I looked for the biaxial strain in the (001) plane at which CoPtSi2 (Pmc2_1) has a mean nearest-neighbour distance of 2.3086 Å, within 0.0009 Å. The runs used PBEsol in VASP 6.6.1. We can only run it at 0, +0.75, +1.5 and +2.25 %.

At 0 %, the result was 2.2905 Å. So far the value is too low. Since stretching a crystal usually moves its atoms apart, the next setting should be +1.5 %. It gives 2.3022 Å. A linear estimate from the last two runs puts the target near +2.32 %. I used +2.25 %, the closest setting available. The result was 2.3081 Å. This lies within the tolerance of the target. The search took three runs.

All runs are in the table below, first to last.

| strain (%) | mean nearest-neighbour distance (Å) |
|---|---|
| 0 | 2.2905 |
| 1.5 | 2.3022 |
| 2.25 | 2.3081 |